Using PBE in FLEUR, the effective hole mass is calculated for one candidate after another, in order to find which of 14 crystals that contain fluorine reaches 0.736 mₑ within 0.100 mₑ. The crystal structures had been relaxed with PBEsol before these calculations. The table below lists the band gap of each candidate, as obtained in earlier calculations.

| candidate | band gap (eV) |
|---|---|
| CdF2 (fluorite) | 3.1 |
| CsF (rock salt) | 5.6 |
| BeCdF4 (Cmmm) | 3.9 |
| SrMgF4 (R-3m) | 6.0 |
| BaLiTeF (P4/nmm) | 2.7 |
| LaMg2Te3F (P-6m2) | 1.4 |
| Rb2KBiF6 (Fm-3m) | 4.8 |
| MgF2 (fluorite) | 6.5 |
| MgZnH2F2 (Cmmm) | 1.1 |
| ZrHfN2F2 (P-4m2) | 3.5 |
| CdPbF4 (P4/mmm) | 3.0 |
| Cd3PbF8 (Pm-3m) | 2.8 |
| Mg4H7F (Amm2) | 4.0 |
| MgF2 (rutile) | 7.1 |

Since earlier results for crystals that contain fluorine show that a larger band gap mostly accompanies a larger effective hole mass, this relation serves as a guide in choosing among the candidates.

The first candidate is MgF2 (rutile), whose effective hole mass comes out as 3.036 mₑ.

To lower the result, the search moves to a smaller band gap: BaLiTeF, with 2.7 eV, gives 0.649 mₑ.

This crystal is therefore the one sought, and the search ends.